The goal is a density of 7.815 g/cm³ for BaSrHf2O6 (P4/mmm), within 0.010 g/cm³. We look for the biaxial strain in the (110) plane that gives it. The runs use CHGNet 0.3.0 in the chgnet package. Nothing between the listed points is computed. The available settings are -0.8, 0, +0.8 and +1.6 %.

Start with 0 %. The value comes out at 7.737 g/cm³. The value came out too low. What we know is that stretching a crystal usually lowers its density. So -0.8 % is the sensible next step. It gives 7.810 g/cm³. That result falls inside the tolerance. The search ends here, with two runs in total.